The number of layers at which In2SeS (R3m) reaches a chosen minimum direct gap

At which number of layers does In2SeS (R3m) have a minimum direct gap of 0.941 eV, within 0.050 eV? To find out, we run PBE+D3(BJ) calculations in VASP 6.6.1 at several settings. Here the available settings are 1, 2, 3 and 4 layers, and results exist for no others.

Starting at 4 layers, the result is 0.767 eV. We started at one end of the available settings, and the value there is too low. Only the settings on the opposite side can help, so the next run uses 3 layers and yields 0.943 eV. With this result inside the tolerance, the search is finished.